A series of PET-MAD-S 1.6 calculations with UPET was used to identify the biaxial strain in the (0001) plane at which the basal-plane lattice thermal conductivity at 300 K of Al2GaAsP2 (P3m1) comes to 47.51 W/(m K), within 0.50 W/(m K). Calculations are available only at the following settings: 0, +1, +2 and +3 %.

The search started at +3 % with a result of 38.14 W/(m K). The first run used the extreme setting and returned a value that was too low. This left settings on a single side of it, of which +1 % was tried next. The result was 45.15 W/(m K). A linear estimate from the last two results places the target near +0.3 %. At the closest available setting, 0 %, we obtain 47.40 W/(m K). With the target of 47.51 W/(m K) reproduced within the tolerance, the search is complete.

The calculations described above are listed in the following table in the order in which they were performed.

| strain (%) | basal-plane lattice thermal conductivity at 300 K (W/(m K)) |
|---|---|
| 3 | 38.14 |
| 1 | 45.15 |
| 0 | 47.40 |